Among 10 crystals that contain oxygen, we look for one with a longitudinal speed of sound of 7.352 km/s, to within 0.070 km/s. Candidates are calculated one after another with r2SCAN in the unnamed code.

The following table lists the volume per atom of each candidate, known from earlier calculations.

<table>
<tr><th>candidate</th><th>volume per atom (Å³)</th></tr>
<tr><td>Mg2SnO4 (Imma)</td><td>11.538</td></tr>
<tr><td>BaNbSbO6 (P312)</td><td>15.807</td></tr>
<tr><td>SrNb2PbO6 (Fm-3m)</td><td>13.266</td></tr>
<tr><td>CaNbO3 (cubic perovskite)</td><td>12.772</td></tr>
<tr><td>Sr2FeBiO6 (Fm-3m)</td><td>13.331</td></tr>
<tr><td>Ce3ZrO8 (Pm-3m)</td><td>12.772</td></tr>
<tr><td>BaTaAlPbO6 (F-43m)</td><td>12.375</td></tr>
<tr><td>LuSc2AlO6 (R3)</td><td>11.284</td></tr>
<tr><td>La2MnZnO6 (R-3)</td><td>11.782</td></tr>
<tr><td>Si2N2O (Cmc2_1)</td><td>11.868</td></tr>
</table>

For crystals that contain oxygen, earlier results indicate that the longitudinal speed of sound is mostly lower where the volume per atom is larger. The choice of candidates follows this trend.

First candidate: BaTaAlPbO6, with 6.088 km/s.

The last result is too low, so the next candidate has a smaller volume per atom: LuSc2AlO6, with 11.284 Å³. It gives 7.427 km/s.

From the last two results, a straight line places the target near a volume per atom of 11.345 Å³. Nearest among those left: Mg2SnO4 (Imma) (11.538 Å³). Result: 7.198 km/s.

After three runs, the search stops here. The rule and the results so far place the volume per atom of the wanted crystal between 11.284 Å³ and 11.538 Å³. No untried candidate has a volume per atom in that range. The closest value came from LuSc2AlO6, with 7.427 km/s.